### A screen of crystals that contain antimony for a chosen formation energy

Among 10 crystals that contain antimony, we looked for one with a formation energy of -0.33 eV/atom, within 0.06 eV/atom. The formation energy was calculated with r2SCAN+SOC in the unnamed code, candidate by candidate.

The mean nearest-neighbour distance of every candidate was already known from earlier calculations. Here they are.

```
candidate     structure  mean nearest-neighbour distance (Å)
InAgAu2Sb          P3m1                                 2.81
Al3Ga2InSb6        P3m1                                 2.68
ThSbSe           P4/nmm                                 3.04
Al2InSb2As           Cm                                 2.57
ThSbS            P4/nmm                                 2.90
B3SbAsP            P3m1                                 2.04
Al2InSbAs2         P3m1                                 2.55
Ga3BSb3N             Cm                                 2.14
Sr4Sn2BiSbP4       I4mm                                 2.68
LaPdBiSb         P4/nmm                                 3.00
```

The choice followed earlier results for crystals that contain antimony. In these, the formation energy was mostly lower where the mean nearest-neighbour distance was larger.

The search began with B3SbAsP, which gave 0.03 eV/atom. This was too high. We picked Ga3BSb3N, with a larger mean nearest-neighbour distance of 2.14 Å. The result was 0.12 eV/atom. The result for Ga3BSb3N moved away from the target. This went against the rule of thumb. So mean nearest-neighbour distance was not all that counted. The search went on. Since the result was too high, Al2InSbAs2 was chosen next for its larger mean nearest-neighbour distance of 2.55 Å. A value of -0.39 eV/atom was obtained. That result lay within the tolerance. This was the crystal looked for, found after three runs.